The question is which of the 10 crystals that contain germanium reaches an effective electron mass of 0.16 mₑ within 0.04 mₑ. Each candidate gets its own calculation with PBEsol in CP2K.

The candidates and their band gaps from earlier calculations are listed in the table.

```
candidate,band gap (eV)
Ti2SiGeO8 (C2/m),1.06
TiGe3O8 (C2/m),1.61
HfGeO4 (Pmn2_1),1.85
SiGeO4 (Pmn2_1),2.39
Ge3Sn2TeSe2S2 (Cm),0.37
GeC3O8 (C2),3.77
HfGeN2 (R3m),0.44
TiGe2O6 (C2),3.88
Ti3Pt3SiGe2 (C222_1),0.93
Sr3GeSe (P3m1),0.38
```

For crystals that contain germanium, earlier results link band gap and effective electron mass. A larger band gap usually comes with a larger effective electron mass. The next candidate is chosen on this basis. HfGeO4 goes first and gives 0.35 mₑ. The value is too high. So the next pick is Ti2SiGeO8, whose band gap is smaller, at 1.06 eV. It gives 0.59 mₑ. The rule of thumb fails for Ti2SiGeO8, since the result moved away from the target. More than the band gap plays a role. The search goes on. Being above the target, this calls for a smaller band gap. Ge3Sn2TeSe2S2, at 0.37 eV, gives 0.16 mₑ. This is the crystal sought. The search took three runs.